### Effect of biaxial strain in the (001) plane on the mean nearest-neighbour distance of ZrSiO4 (I4_1/amd)

The aim is the biaxial strain in the (001) plane giving ZrSiO4 (I4_1/amd) a mean nearest-neighbour distance of 1.716 Å, within 0.001 Å, found by PBEsol calculations in VASP. The computed data cover only the settings -1.5, -0.75, 0, +0.75 and +1.5 %.

A first calculation at −0.75 % yields 1.710 Å.

It is known that stretching a crystal usually moves its atoms apart. As the value obtained so far is too low, 0 % is chosen next and yields 1.715 Å.

This meets the target within the tolerance and concludes the search.